Which of 8 crystals that contain lanthanum has an elastic constant C11 of 153 GPa, within 4 GPa? We calculate the elastic constant C11 one candidate at a time with PET-OMat-S in UPET.

The table below lists the mean nearest-neighbour distance for each candidate, taken from earlier calculations.

```
candidate	structure	mean nearest-neighbour distance (Å)
LaAgSb2	P4/nmm	3.057
LaZnSi	P6_3/mmc	2.720
LaTiGa4	P6/mmm	2.723
NaLaPt10	P6/mmm	2.763
La2In8Co	P4/mmm	3.080
LaZnAuSb2	P3m1	2.811
LaCoCuGe2	I-4m2	2.586
LaPd3Pt2	P6/mmm	2.786
```

Among crystals that contain lanthanum, a larger mean nearest-neighbour distance mostly goes with a lower elastic constant C11, according to earlier results. This guides our choice of candidates.

We start with LaAgSb2, which gives 105 GPa. The value lies below the target, so the next candidate has a smaller mean nearest-neighbour distance: LaZnAuSb2 at 2.811 Å, giving 96 GPa. The result for LaZnAuSb2 moves away from the target, against the rule of thumb, so the mean nearest-neighbour distance is not all that counts. The search continues. We need a smaller mean nearest-neighbour distance and take LaCoCuGe2, with 2.586 Å. It returns 170 GPa. Since the value is too high, we choose LaZnSi, with a larger mean nearest-neighbour distance of 2.720 Å, and obtain 156 GPa. This meets the target 153 GPa, so this crystal is the one we look for. The search ends after four runs.